**The band gap of LaSO (Cmce) as a function of strain along [100] under uniaxial stress**

This exercise finds the strain along [100] under uniaxial stress giving LaSO (Cmce) a band gap of 1.810 eV, within 0.007 eV. All runs are r2SCAN calculations in the unnamed plane-wave code. The choice of settings is limited to -1.5, -0.75, 0, +0.75 and +1.5 %.

The first run, at 0 %, gives 1.829 eV.
This is too high, and one run does not show which way to go. A second run at -1.5 % gives 1.899 eV.
The linear estimate from the last two runs is about +0.41 %. We use the closest setting, +0.75 %, and get 1.794 eV.
The settings 0 % and +0.75 % are neighbours, and the target of 1.810 eV lies between their results. Neither result is within the tolerance. The closest is +0.75 %, with 1.794 eV. A straight line between the two results reaches the target at about +0.41 %.

For reference, the runs described so far appear below in the order they were made.

```
strain (%)  band gap (eV)
0                   1.829
-1.5                1.899
0.75                1.794
```